Picking from films with (100) faces the crystal closest to a target net spin moment per atom

Question: which of 11 films with (100) faces has a net spin moment per atom of 0.32 μB, within 0.03 μB? We calculate the net spin moment per atom with PBE in GPAW, one candidate at a time.

For every candidate, the density of states near the Fermi level is available from earlier calculations. They are listed below.

| candidate | crystal structure | film | DOS within 0.2 eV of the Fermi level (states/eV per atom) |
|---|---|---|---|
| VO2(100) | P4_2/mnm | 11.5 Å | 0.5 |
| FeRh2Sb(100) | I4/mmm | 8.1 Å | 0.8 |
| VAl3(100) | I4/mmm | 3.8 Å | 0.8 |
| ZrCoH3(100) | Cmcm | 3.5 Å | 0.4 |
| TaMn(100) | Cmmm | 9.6 Å | 0.8 |
| Mn2Al5(100) | P4/mbm | 8.8 Å | 0.5 |
| Ni5Ag2(100) | C2/m | 15.3 Å | 1.4 |
| NbMnGe4(100) | C2/m | 12.6 Å | 0.6 |
| Mn2FeGe(100) | Ama2 | 6.2 Å | 1.1 |
| Co2PtRuSi4(100) | – | 9 Å, Pt at the surface | 0.6 |
| Co3NiCu2(100) | C2/m | 6.2 Å | 1.3 |

Among films with (100) faces, a higher density of states near the Fermi level has mostly gone with a larger net spin moment per atom in earlier results, so the search uses that. Starting with FeRh2Sb(100), we get a net spin moment per atom of 0.93 μB. Too high. So next a crystal with a lower density of states near the Fermi level: ZrCoH3(100), whose density of states near the Fermi level is 0.4 states/eV per atom. It gives 0.25 μB. Too low, so we go to a higher density of states near the Fermi level: VO2(100) (0.5 states/eV per atom), which gives 0.33 μB. That matches the target of 0.32 μB, so this crystal is the one, found after three runs.